## Crystals of space group C2/m with a chosen effective hole mass

Using VASP with r2SCAN, the effective hole mass is calculated for one of 16 crystals of space group C2/m after another, until one comes within 0.07 mₑ of 0.49 mₑ.

From earlier calculations, the candidates have the following values of band gap.

| candidate | band gap (eV) |
|---|---|
| YScGaN3 | 1.1 |
| MgVSe2 | 1.1 |
| In2CoAg3O6 | 1.1 |
| TiO2 | 3.2 |
| Ca2TaN3 | 1.2 |
| Sc3AlIn2N6 | 1.7 |
| WPb2O5 | 3.3 |
| Sc6AlInN8 | 1.0 |
| TiGe3O8 | 2.2 |
| YInN2 | 1.7 |
| YScN2 | 0.5 |
| AlB5O | 0.9 |
| LiAsSe2 | 0.5 |
| K2BrCl | 5.3 |
| Si2GePbO8 | 2.0 |
| Sc2AlIn2N5 | 2.0 |

In earlier results for crystals of space group C2/m, the ones with a larger band gap mostly had a larger effective hole mass as well. This serves as a guide for the search.

The search starts with Sc3AlIn2N6, which gives 0.69 mₑ.

To bring the value down, a crystal with a smaller band gap is needed. Ca2TaN3, with a band gap of 1.2 eV, gives 0.54 mₑ.

Ca2TaN3 comes in at 0.54 mₑ, which meets the target.